Tuning the in-plane stress of Mg3Zn2Cd3O8 (Pmm2) by biaxial strain in the (001) plane

At what biaxial strain in the (001) plane does Mg3Zn2Cd3O8 (Pmm2) have an in-plane stress of -4.0 GPa, to within 0.7 GPa? I find out with calculations in MACE, using MACE-MPA-0. For this question I am restricted to runs at -3, -1.5, +1.5 and +3 %.

The run at +1.5 % comes first and gives 3.4 GPa. The value so far is too high. Since more stretching needs more tensile stress, I move to -1.5 %, which gives -3.6 GPa. The result falls inside the tolerance, and I stop the search at this point.